We now use VASP and PBEsol to find out at what share of Ga replaced by In the volume per atom of Ga2SbP (P-4m2) comes to 29.856 Å³, allowing a tolerance of 0.300 Å³. You cannot pick any setting you like, though. A run can be carried out at 0, 25, 50, 75 and 100 % only.

Starting at 25 %, we obtain 25.399 Å³. We are below the target, and we cannot tell from one result which way to go. A run at 75 % gives 28.249 Å³. The direction was right and the step too small, so we try 100 % next. It gives 29.791 Å³. This is near enough to 29.856 Å³, so we stop after three runs.